At which pressure does the volume per atom of Y4MgZnSe8 (F-43m) come to 27.384 Å³, within 0.050 Å³? This was determined from PBE calculations in VASP. Within this study, runs can be made at 0, 0.5, 1 and 2 GPa and at no other setting.

The first run, at 0.5 GPa, gives 27.658 Å³.

At this stage the result was too high. It is known that pressure lowers the volume per atom, so 1 GPa was chosen next, giving 27.413 Å³.

This lies within the tolerance, and the search for 27.384 Å³ ended after two runs.